We search 9 crystals with the cubic perovskite structure for an elastic constant C12 of 144.11 GPa, within 5.00 GPa. Each candidate is calculated in turn with r2SCAN in the unnamed code. For each candidate, the volume per atom is known from earlier work. The table collects these results.

```
candidate	volume per atom (Å³)
TiInO3	11.7
KCdF3	16.9
BaPbO3	15.8
CaRuO3	11.8
BaTaO3	13.7
RbPbI3	50.8
RbSnI3	47.8
RbGeI3	40.9
MnHgO3	10.6
```

Earlier work on crystals with the cubic perovskite structure shows a trend. A larger volume per atom mostly comes with a lower elastic constant C12. The next candidate is chosen with this in mind. The first candidate is BaPbO3. Its elastic constant C12 comes out at 63.15 GPa. This lies below the target. We therefore try MnHgO3, whose volume per atom is smaller, at 10.6 Å³. Its result is 140.95 GPa. This is the crystal that was looked for. The search took two runs.